This search identifies, among 13 crystals of space group Pm that contain nitrogen, a crystal whose minimum direct gap equals 3.5 eV within 0.1 eV, calculating one candidate at a time (PBEsol, VASP). The mean atomic mass, already known, is listed for each candidate:

| candidate | mean atomic mass (u) |
|---|---|
| YAl3N4 | 28.23 |
| ScAl4Ga3N8 | 29.63 |
| ZrZnAl2N4 | 33.32 |
| ZrSi5N8 | 24.55 |
| HfSi5N8 | 30.78 |
| ScAl3B4N8 | 17.57 |
| Si5PbN8 | 32.83 |
| AlIn3N4 | 53.43 |
| Zn3In2Si3N8 | 38.88 |
| AlB3N4 | 14.43 |
| Si3Pb3N8 | 58.42 |
| B4PN3 | 14.53 |
| TiSi5N8 | 21.45 |

Earlier results for crystals of space group Pm that contain nitrogen show that a higher mean atomic mass mostly goes with a smaller minimum direct gap, which guides the choice.

1. We start with ZrSi5N8, whose minimum direct gap comes out as 2.7 eV.
2. The value is too low. B4PN3, with a lower mean atomic mass (14.53 u), gives 1.5 eV.
3. Contrary to the rule of thumb, B4PN3 moved the result away from the target. The mean atomic mass alone does not decide, and the search goes on. Since the value lies below the target, we turn to AlB3N4, whose mean atomic mass is lower at 14.43 u. It gives 3.5 eV.

This crystal is the one sought, and the search ends.